# Search for a prescribed longitudinal speed of sound among crystals that contain phosphorus

This search identifies, among 9 crystals that contain phosphorus, a crystal whose longitudinal speed of sound equals 3.65 km/s within 0.20 km/s, calculating one candidate at a time (PET-OMat-S, UPET). Each candidate's mean nearest-neighbour distance, taken from earlier calculations, is listed in the table.

```
candidate,structure,mean nearest-neighbour distance (Å)
Al2In2SbAsP2,Pmm2,2.511
AlB3P4,Amm2,2.030
In4Sb2AsP,Pm,2.685
Ga6Sb3As2P,P3m1,2.534
NbVP2,Imm2,2.445
NbP,I4_1md,2.548
B3AsP2,Pmm2,1.987
Al5Sb4P,R3m,2.597
ZnAlPS,R3m,2.337
```

Guided by earlier results, in which crystals that contain phosphorus with a larger mean nearest-neighbour distance mostly show a lower longitudinal speed of sound, the search proceeds accordingly.

For Al5Sb4P, the first candidate, the longitudinal speed of sound is 4.89 km/s. Since the value lies above the target, we turn to In4Sb2AsP, whose mean nearest-neighbour distance is larger at 2.685 Å. It gives 3.78 km/s. This crystal fulfils the requirement, and the search is complete after two runs.